Goal: a minimum direct gap of 2.50 eV (within 0.02 eV) for ZnSiN2 (R-3m), reached by changing the biaxial strain in the (0001) plane. Calculations were done with LDA in CP2K. All calculations started from structures that had been relaxed with PBEsol. Runs were only possible at -1.6, -0.8, 0, +0.8 and +1.6 %.

The first run, at 0 %, gave 2.71 eV. The value was above the target. Since the direction was not yet known, we tried -1.6 % next and got 2.93 eV.

Drawing a straight line through the last two results put the target near +1.53 %. The closest setting we could use was +1.6 %. It gave 2.50 eV. That result met the target of 2.50 eV, and no further runs were made.

The runs described above are collected in the following table, in the order they were made.

| strain (%) | minimum direct gap (eV) |
|---|---|
| 0 | 2.71 |
| -1.6 | 2.93 |
| 1.6 | 2.50 |